Searching crystals that contain iron for a given Debye temperature

One of 10 crystals that contain iron is to be found whose Debye temperature is 412 K, to within 4 K. PET-OMat-S calculations in UPET treat one candidate at a time.

Earlier calculations give the volume per atom of each candidate:

| candidate | structure | volume per atom (Å³) |
|---|---|---|
| MnFe2Ni5Pt2 | P4mm | 12.3 |
| Fe2Co3Ni3 | P4mm | 11.0 |
| Fe2Ni2Ru | I4mm | 11.8 |
| Fe2CoSn | F-43m | 13.3 |
| Fe2Co7Pd | P3m1 | 11.5 |
| FeNi6Sb | P4/mmm | 12.0 |
| MnFeNi5Pt | Pmmm | 11.9 |
| Fe2Ni5Pd | I4/mmm | 11.7 |
| Fe6PtGe | P4/mmm | 12.5 |
| Fe2Co2Ni3Pd | Pmm2 | 11.6 |

For crystals that contain iron, a larger volume per atom has mostly gone with a lower Debye temperature in earlier results, and the choice follows this. For Fe2Ni2Ru, the first candidate, the Debye temperature is 434 K. The value exceeds the target, so the choice moves to a larger volume per atom. MnFeNi5Pt (11.9 Å³) gives 430 K. To lower the result, the next crystal has a larger volume per atom: FeNi6Sb, 12.0 Å³, giving 414 K. The search is over: this is the crystal sought. Total: three runs.